Here's a search for the strain along [111] under uniaxial stress at which ZnSe (zinc blende) has a Poisson's ratio of 0.3020 (tolerance 0.0008). All runs are PBEsol, done in Quantum ESPRESSO 7.5. We can only run at -2, -1, 0, +1 and +2 %, which means the closest match among those is the best we can report.

First run: +1 %, giving 0.3060. That's too high, and from one run there's no telling which way to go, so the second run is at 0 %. It gives 0.3099. From the last two runs, a linear estimate gives about +2.0 %. The next run is at +2 %, the closest setting available, and it gives 0.3015. That's within the tolerance, so the search is done.